We want to find the share of Si replaced by Bi that brings the lattice parameter a of Si (Pm-3m) to 2.6212 Å, with a tolerance of 0.0500 Å, using r2SCAN calculations in VASP. In this exercise the calculations can be carried out only at the settings 0, 25, 62.5, 87.5 and 100 %, so the answer must be chosen from among these values.

A first calculation at 62.5 % yields 3.0300 Å. Because the value is too high and one point fixes no direction, we take a second point at 100 %, where we find 3.2525 Å.

We went the wrong way, so we now calculate at 25 %, on the opposite side, and get 2.7508 Å. If the last two results are joined by a straight line, the target falls at about 6 %. We calculate at 0 %, the available setting nearest to it, and get 2.5225 Å. No available setting meets the tolerance. The target of 2.6212 Å lies between the results for the neighbouring settings 0 % and 25 %, but both miss it by too much. Of the two, 0 % comes closest, giving 2.5225 Å, and a straight-line interpolation between them places the target at about 11 %.

All of the runs described above appear in the following table, kept in their original order.

```
share replaced (%),a (Å)
62.5,3.0300
100,3.2525
25,2.7508
0,2.5225
```